The question was at which strain along [0001] under uniaxial stress the band gap of GeC (P6_3mc) reached 1.643 eV, within 0.020 eV. I answered it with calculations using LDA in the unnamed plane-wave code. I used structures that had been relaxed beforehand with r2SCAN. Runs were possible at -4.5, -3, -1.5 and 0 % and at no other settings.

My first run was at 0 %. It gave 2.080 eV. The result from the first run, made at an end setting, was too high. Because no setting existed past that end, the search could only continue in one direction, and -1.5 % gave 2.037 eV.

The step was in the right direction but too small. Going further to -3 % gave 1.844 eV. Drawing a straight line through the last two results put the target at roughly -4.6 %, so I ran the closest available setting, -4.5 %. It gave 1.632 eV. With that run inside the tolerance, the search was complete after four runs.